# Finding the biaxial strain in the (0001) plane that gives NbMoCN (R3m) a chosen mean nearest-neighbour distance

The aim of this experiment is to find the biaxial strain in the (0001) plane at which NbMoCN (R3m) has a mean nearest-neighbour distance of 2.126 Å, with a tolerance of 0.002 Å. The runs use WC in SIESTA 5.4.2. Within this protocol, a run can be made at each of -3, -2, -1 and 0 %, and at no setting outside this list.

A first calculation at -3 % returns 2.115 Å.

The present result is too low, and stretching a crystal usually moves its atoms apart. This points to -1 % as the next setting. There the value comes out at 2.129 Å.

Between -3 % and -1 % the value crosses the target. Trying -2 %, a setting in that interval, gives 2.120 Å.

The target of 2.126 Å is bracketed by the neighbouring settings -2 % and -1 %, but it is reached by neither of them within the tolerance. The smaller deviation belongs to -1 %, with 2.129 Å. Drawing a straight line between the two results, the target would lie at about -1.3 %.